# Formation energy screening of crystals of space group Pmc2_1 that contain germanium against a target value

This section searches 10 crystals of space group Pmc2_1 that contain germanium for one with a formation energy of -0.4778 eV/atom within 0.0060 eV/atom. Each candidate's formation energy is calculated in turn with SevenNet-l3i5, using SevenNet 0.13.0.

The candidates and their mean nearest-neighbour distance, as obtained in earlier calculations, are tabulated below.

```
candidate,mean nearest-neighbour distance (Å)
PdPtSiGe,2.460
Pt4SiGe,2.454
NiPtGe2,2.430
Ni4SiGe,2.341
CoNiSiGe,2.317
Co4SiGe,2.340
NiPdGe2,2.423
ScVSiGe,2.543
Pd4SiGe,2.458
ScTaSiGe,2.579
```

For crystals of space group Pmc2_1 that contain germanium, previous results indicate that the formation energy is mostly lower where the mean nearest-neighbour distance is larger, and the search makes use of this.

A first calculation, for Pt4SiGe, returns -0.4959 eV/atom. With the value below the target, a candidate with a smaller mean nearest-neighbour distance is needed, and NiPdGe2 (2.423 Å) gives -0.3913 eV/atom. The result lies above the target. The next choice, NiPtGe2, has a larger mean nearest-neighbour distance of 2.430 Å and gives -0.4087 eV/atom. No crystal meeting the requirement was identified. The results gathered so far, together with the selection rule, indicate a mean nearest-neighbour distance in the range 2.430 Å to 2.454 Å. There is no untried candidate in that range. Of the crystals examined, Pt4SiGe came nearest, at -0.4959 eV/atom.